Matching a required formation energy within crystals that contain bismuth

Candidates: 11 crystals that contain bismuth. The formation energy of each is calculated in turn with PBE in SIESTA until one reaches -1.4111 eV/atom within 0.0600 eV/atom.

Each candidate's mean atomic mass is available in advance, as listed:

| candidate | mean atomic mass (u) |
|---|---|
| Mn2BiAsO6 (R3) | 48.98 |
| GaBiO3 (R-3c) | 65.34 |
| Ni6Bi5Sb (R32) | 126.57 |
| AlIn2Bi3 (P3m1) | 147.26 |
| PdPt3Bi3Sb5 (P1) | 160.62 |
| La2AlBiO6 (P4/mmm) | 60.98 |
| Sr6BiSbN2 (Fm-3m) | 88.45 |
| Ba3Mg2Bi3 (P-4m2) | 135.94 |
| Al4In4BiAs7 (Imm2) | 81.29 |
| Bi3SbPClO4 (Cm) | 87.91 |
| Mg2NbBiN4 (I-4m2) | 50.82 |

Earlier results for crystals that contain bismuth show that a higher mean atomic mass mostly goes with a higher formation energy. This guides the choice among crystals that contain bismuth.

First run: Bi3SbPClO4, giving -0.8939 eV/atom. To bring the value down, a crystal with a lower mean atomic mass is taken: La2AlBiO6, at 60.98 u. Its result is -2.3373 eV/atom. A straight line through the last two results places the target at a mean atomic mass of about 78.26 u. Of the remaining candidates, Al4In4BiAs7 is nearest, at 81.29 u, and gives -0.2940 eV/atom. By a linear estimate from the last two results, the target lies at a mean atomic mass near 70.19 u. GaBiO3, at 65.34 u, is the closest remaining candidate and gives -1.4307 eV/atom. This crystal satisfies the requirement, so no further candidates are checked. Total: four runs.